Using UPET with PET-OMAD-S+D3(BJ), a series of runs is made to locate the strain along [0001] under uniaxial stress at which the volume per atom of Si7GeC8 (P3m1) matches 10.27 Å³ to within 0.01 Å³. The available runs are restricted to -1, 0, +1 and +2 %.

At 0 %, the starting point, the result is 10.35 Å³.

The value so far is too high. Since stretching a crystal usually gives it more volume, the next setting lies on the side this indicates, and -1 % gives 10.27 Å³. The target is reached to within tolerance, and the search ends.